I searched for the shear strain between [11-20] and [1-100] that gave GeSb2Te4 (R-3m) a mean nearest-neighbour distance of 2.969 Å within 0.001 Å, calculating each setting with PET-OMAD-S in UPET 0.3.1. I was limited to runs at 0, +1.8, +3.6 and +5.4 %, so no intermediate settings were tried.

I started at +3.6 %, which gave 2.961 Å.

The result fell short of the target, and I did not yet know which way to go, so I ran +1.8 % next to find out. It gave 2.969 Å.

That was within the tolerance of the target, so the search stopped there.